Task: among 13 films that contain yttrium, locate one whose electron affinity lies within 0.070 eV of 2.640 eV. Each candidate gets its own HSE06@PBE calculation in GPAW. The structures come from an earlier relaxation with r2SCAN, a different method from the one used here. Earlier calculations supply the band gap of the candidates. They appear in the following table.

| candidate | crystal structure | film | band gap (eV) |
|---|---|---|---|
| CsYHgSe3(110) | Cmcm | 4.1 Å | 2.8 |
| Y2HfO5(001) | Cmcm | 16.1 Å | 4.5 |
| YTeCl(11-20) | P6_3mc | 8.5 Å | 2.8 |
| YAuSn(110) | half-Heusler | 4.7 Å | 0.6 |
| YAuO2(10-10) | P6_3/mmc | 12.2 Å | 3.4 |
| YGaIn2N4(010) | Cm | 7.1 Å | 1.9 |
| RbYS2(11-20) | R-3m | 4.1 Å | 4.0 |
| YAl2N3(100) | P2_1/m | 11.1 Å | 0.7 |
| YN(001) | rock salt | 17.2 Å | 1.3 |
| YClO(100) | P4/nmm | 9.7 Å | 5.7 |
| LuYO3(11-20) | P3m1 | 7.3 Å | 4.3 |
| NaYS2(11-20) | R-3m | 8.0 Å | 3.6 |
| KYS2(11-20) | R-3m | 4.1 Å | 4.1 |

Earlier results for films that contain yttrium show that those with a larger band gap mostly have a smaller electron affinity. This guides the choice of candidates.

NaYS2(11-20) goes first, with an electron affinity of 2.097 eV.

Below target, so a smaller band gap is next: CsYHgSe3(110) (2.8 eV) gives 2.628 eV.

This crystal is the one the search looks for, so it stops here.